Calculations with rev-vdW-DF2 in VASP, made for one candidate at a time, are used to identify which of 13 point defects in crystals that contain tungsten has a change in volume per atom of -1.352 %, within 0.100 %. Values of the distance to the site's neighbours, taken from earlier calculations, are shown for every candidate in the table.

\begin{tabular}{lrrr}
\hline
candidate & crystal structure & defect & mean distance to neighbours (Å) \\
\hline
NbWMo2S8 & Pmm2 & Bi-doped, cell of 24 atoms & 3.000 \\
W2TeSeS2 & P3m1 & Mo-doped, cell of 24 atoms & 2.570 \\
WTeSe & P-6m2 & P-doped, cell of 24 atoms & 2.440 \\
W3MoTe8 & P-6m2 & V-doped, cell of 36 atoms & 2.695 \\
WMoTe2SeS & P3m1 & As-doped, cell of 24 atoms & 2.533 \\
NbWTe4 & P-6m2 & Al-doped, cell of 24 atoms & 2.851 \\
W2Mo2Te5Se3 & P3m1 & 16.7\% V & 2.529 \\
NbWSe4 & P-6m2 & As-doped, cell of 24 atoms & 2.558 \\
W3MoTe4S4 & P3m1 & 25\% Bi & 2.968 \\
WMoTe2Se2 & P3m1 & Ti-doped, cell of 24 atoms & 2.643 \\
WAsI & Pm & 12.5\% Nb & 2.836 \\
W2TeS3 & P3m1 & As-doped, cell of 24 atoms & 2.561 \\
WMo3Te6Se2 & Pm & 8.33\% Bi & 2.878 \\
\hline
\end{tabular}

Among point defects in crystals that contain tungsten, a larger distance to the site's neighbours has mostly gone with a larger change in volume per atom in earlier results. The choice of candidate follows this.

Calculation begins with As-doped WMoTe2SeS, which gives -1.131 %.

Because the last result is too high, W2Mo2Te5Se3 with 16.7% V is chosen next for its smaller distance to the site's neighbours, 2.529 Å. It yields -0.683 %.

Against expectation from the distance to the site's neighbours, the value for W2Mo2Te5Se3 with 16.7% V lies further from the target. Other factors evidently play a part, and the search continues. Since the result exceeds the target, the next candidate is P-doped WTeSe, with a smaller distance to the site's neighbours of 2.440 Å. Its result is -1.327 %.

In total three runs were needed to find the crystal that was looked for.